Sought: the biaxial strain in the (0001) plane that brings the in-plane stress of RuAsO3 (R3m) to 2.6 GPa, within 0.3 GPa. Each run uses PBEsol in SIESTA. The choice is limited to -1.6, -0.8, +0.8 and +1.6 %, since calculations are possible at these settings and at no others.

At +1.6 %, the first calculation gives 3.3 GPa. It is known that more stretching needs more tensile stress. Because the current value is too high, the next run used -0.8 % and obtained -1.6 GPa. The results at -0.8 % and +1.6 % bracket the target. A run at +0.8 % gives 1.6 GPa. The search ends without a match. The target of 2.6 GPa lies between the results for +0.8 % and +1.6 %, which are adjacent settings, yet both miss the tolerance. Of the two, +1.6 % comes closest with 3.3 GPa. Linear interpolation puts the target near +1.27 %.